Goal: a work function of 3.595 eV (tolerance 0.005 eV) for Ti2N (rutile), by adjusting the thickness of a film with (110) faces. Method: HSE06 in the unnamed code. Structural relaxation was done separately, with r2SCAN, before these runs. Only the settings 3.5, 6.9, 10.4 and 13.9 Å are open to me for calculations.

Starting point: 13.9 Å, result 3.566 eV. Because the first result was too low at the extreme setting, only one side of the range is left to search. I took 6.9 Å next and obtained 3.594 eV. The result lies within the tolerance of the target, so no further runs are needed.